The target is a density of 2.39 g/cm³ for LiF (rock salt), within 0.03 g/cm³, and the variable to adjust is the share of F replaced by Cl. Each run was a calculation with PBEsol in Quantum ESPRESSO. The calculations were limited to the settings 0, 25, 50, 75 and 100 %. Any answer therefore refers to one of these values rather than to a point in between.

A first run was made at 0 %, and the result is 2.68 g/cm³.

The first run used the setting at one end of the available range, and the value it gave was too high. This meant that only the settings on one side of it were left to try, so the next run used 50 %, which gave 2.24 g/cm³.

The last two runs, joined by a straight line, point to about 33 %. At 25 %, the closest setting to that, the value is 2.37 g/cm³.

The result is within the tolerance of the target, so the search finished after three runs.

All the calculations mentioned so far are collected in the table below, in chronological order.

| share replaced (%) | density (g/cm³) |
|---|---|
| 0 | 2.68 |
| 50 | 2.24 |
| 25 | 2.37 |